Which of the crystals that contain gallium reaches the wanted formation energy?

Among 12 crystals that contain gallium, we look for a formation energy of -0.149 eV/atom, within 0.010 eV/atom. One candidate at a time, PBEsol calculations in Quantum ESPRESSO 7.5 give the formation energy. The following table gives the mean atomic mass, known in advance, for each candidate.

| candidate | mean atomic mass (u) |
|---|---|
| AlGaInAs3 (I4mm) | 72.7 |
| Ga5Sb3As2 (R3m) | 86.4 |
| Ga3Sb3As4P2 (Cm) | 78.0 |
| Ga2In3P5 (I-4m2) | 63.9 |
| Ga2In8As8PN (C2) | 85.1 |
| GaAlAs2 (P-4m2) | 61.6 |
| GaAlSb2 (P-4m2) | 85.1 |
| Al4GaAs5 (Imm2) | 55.2 |
| Ga3As2P (Cm) | 65.0 |
| Ga4SbAsP2 (Pm) | 67.2 |
| AlGa7Sb2P6 (Pm) | 59.0 |
| AlGa2In2N5 (Imm2) | 46.6 |

Earlier results for crystals that contain gallium show that those with a higher mean atomic mass mostly have a higher formation energy. We use this to guide the choice.

Our first calculation, for Ga3As2P, yields -0.338 eV/atom.

Since the value is too low, we try Ga2In8As8PN, which has a higher mean atomic mass (85.1 u). It gives -0.143 eV/atom.

So this crystal is the one we look for, found after two runs.